### Finding a crystal with a given effective electron mass among crystals that contain zinc

The aim was to find, among 16 crystals that contain zinc, a crystal with an effective electron mass of 0.220 mₑ within 0.020 mₑ. Calculations used PBEsol in VASP 6.6.1, one candidate after another. We list below the band gap of each candidate. The values come from earlier calculations.

<table>
<tr><th>candidate</th><th>structure</th><th>band gap (eV)</th></tr>
<tr><td>Mg3Zn6Cd3Se4S8</td><td>Cm</td><td>1.38</td></tr>
<tr><td>HfZnGeSnO6</td><td>R3</td><td>1.89</td></tr>
<tr><td>Zn4Si3GeN8</td><td>P1</td><td>3.06</td></tr>
<tr><td>Na3ZnCl5</td><td>I4/mcm</td><td>3.58</td></tr>
<tr><td>Rb4ZnP2</td><td>R-3m</td><td>0.77</td></tr>
<tr><td>ZnCdSeS</td><td>Pmm2</td><td>0.90</td></tr>
<tr><td>Na2ZnSe2</td><td>Ibam</td><td>1.83</td></tr>
<tr><td>Zn2Cd2Te3Se</td><td>R3m</td><td>0.50</td></tr>
<tr><td>Ca3ZnO4</td><td>Pmm2</td><td>1.81</td></tr>
<tr><td>MgZnHF3</td><td>Cmcm</td><td>4.84</td></tr>
<tr><td>MgZn2O3</td><td>Imm2</td><td>1.40</td></tr>
<tr><td>Zn4Te3Se</td><td>Amm2</td><td>0.69</td></tr>
<tr><td>MgZnSn6O8</td><td>P1</td><td>0.90</td></tr>
<tr><td>Mg3ZnSe4</td><td>P-6m2</td><td>0.71</td></tr>
<tr><td>Mg3Zn2S5</td><td>I4/mmm</td><td>0.60</td></tr>
<tr><td>Hf2ZnO5</td><td>Cmcm</td><td>3.94</td></tr>
</table>

The choice of candidates followed a trend from earlier results for crystals that contain zinc. In these, the band gap and the effective electron mass mostly rise together.

We began with Ca3ZnO4, which gives 0.364 mₑ. The value is too high. The next candidate, ZnCdSeS, has a smaller band gap of 0.90 eV and gives 0.100 mₑ. A straight line through the last two results points to a band gap near 1.31 eV. The nearest candidate left is Mg3Zn6Cd3Se4S8 (1.38 eV), and it gives 0.148 mₑ. The value is too low. The next candidate, MgZn2O3, has a larger band gap of 1.40 eV and gives 0.223 mₑ. This is the crystal that was sought.